## Screening crystals of space group P2/m for a given shear modulus

Which of 14 crystals of space group P2/m has a shear modulus of 72.7 GPa, within 1.0 GPa? The shear modulus is calculated with SevenNet-0+D3(BJ) in SevenNet, one candidate at a time. The table lists the volume per atom of every candidate, taken from earlier calculations.

```
candidate   volume per atom (Å³)
Mg4ZnCdO6                  10.14
Mg2Br3Cl                   25.81
TaSbBr8                    31.41
BaSrCa2F8                  15.97
ZrPtSe4                    21.99
ZrHfSe4                    24.20
BaSrTl4O4                  22.13
Li6LaYBi4                  22.51
MgZnCl4                    21.95
Li6LaYSb4                  21.13
CaMgCd2Cl8                 24.94
BiSbTeSe2                  28.89
TaSbF8                     14.84
AlInCu2O4                  11.94
```

For crystals of space group P2/m, earlier results link a larger volume per atom to a lower shear modulus in most cases. Candidates are chosen with this in mind. First, MgZnCl4 is calculated. Result: 11.3 GPa. Too low. A crystal with a smaller volume per atom is chosen, Mg4ZnCdO6 (10.14 Å³), and gives 72.3 GPa. The crystal meets the criterion, so no further candidate is needed. Total: two runs.